The task is to find, among 9 films with (010) faces, one whose minimum direct gap is 0.65 eV within 0.08 eV. The minimum direct gap comes from PBEsol calculations in VASP, run for one candidate at a time. Earlier calculations give the mean nearest-neighbour distance for every candidate, listed below.

```
candidate        crystal structure    film  mean nearest-neighbour distance (Å)
AlGa2SbAs2(010)               Imm2  10.3 Å                                 2.48
In3As2P(010)                  Imm2   6.4 Å                                 2.59
RbO(010)                      Immm  11.9 Å                                 2.12
Na2CdSnSe4(010)               C2/m   6.0 Å                                 2.65
Al2GaN3(010)                  Imm2  14.1 Å                                 1.87
Ga4InAs2P3(010)                 Cm   7.9 Å                                 2.37
CaMgSi(010)                   Pnma   8.8 Å                                 2.76
Li4TaAlO6(010)                Amm2   5.2 Å                                 1.85
AlIn2N3(010)                  Imm2  20.3 Å                                 1.97
```

For films with (010) faces, earlier results link a larger mean nearest-neighbour distance to a smaller minimum direct gap in most cases. This is used to pick the next candidate.

First up is In3As2P(010). Its minimum direct gap comes out at 1.02 eV. To bring the value down, the next candidate has a larger mean nearest-neighbour distance: CaMgSi(010) (2.76 Å). The result is 0.36 eV. The straight line through the two most recent results crosses the target at a mean nearest-neighbour distance of about 2.69 Å. Na2CdSnSe4(010), at 2.65 Å, is the closest candidate left and gives 0.69 eV. That result is within the tolerance of the target, so this is the crystal the search was after.